The task is to locate the pressure at which NiAgAsCl (R3m) reaches a lattice parameter c of 22.49 Å, with a tolerance of 0.01 Å. Calculations were done with PBEsol in VASP. Only the following settings can be checked: 0, 5, 10 and 20 GPa.

At 0 GPa, the starting point, the result is 22.55 Å. So far the value is too high, and pressure usually shortens the lattice parameters. On that basis 5 GPa is next. Outcome: 22.51 Å.

The trend is right but the step was too small, so 10 GPa was tried next, giving 22.49 Å. That is within tolerance of the target, so the search stops here.